Which of these 13 crystals that contain germanium has a band gap of 1.87 eV, within 0.07 eV? We find out by running rVV10 in the unnamed code on one candidate at a time. From earlier calculations we already have the formation energy of each candidate, and we put them in a table.

```
candidate,structure,formation energy (eV/atom)
GeSnPb2F8,P4mm,-2.409
Ge4PbTe4S,R3m,-0.221
GeBi3SbSe7,P3m1,-0.334
Ga4GeTe7,P-3m1,-0.139
ScInGe2S5,P3m1,-0.885
Sc2GeS4,R3m,-1.544
PdGeS3,C2/m,-0.450
In2Ge2Te5,P-3m1,-0.169
HfTi2GeO8,Pmm2,-2.819
Cu2Ge2TeSe2S,Pm,-0.129
Ge2Pb2TeSe2S,Pm,-0.331
ZnGe2SnO5,P3m1,-1.263
Mo3GeSnC3,P3m1,0.346
```

For crystals that contain germanium, earlier results tell us something useful: when the formation energy is higher, the band gap is mostly smaller. So we let the formation energy steer the search.

The first candidate is Ge2Pb2TeSe2S, which gives 0.43 eV. That lands too low. We choose Sc2GeS4, which has a lower formation energy of -1.544 eV/atom, and get 0.25 eV. That goes against the rule of thumb: Sc2GeS4 takes us away from the target. Clearly formation energy isn't the whole story, so we continue. Since we're below the target, we try HfTi2GeO8, with its lower formation energy of -2.819 eV/atom. It gives 1.86 eV. Here we find it: this is the crystal we are after.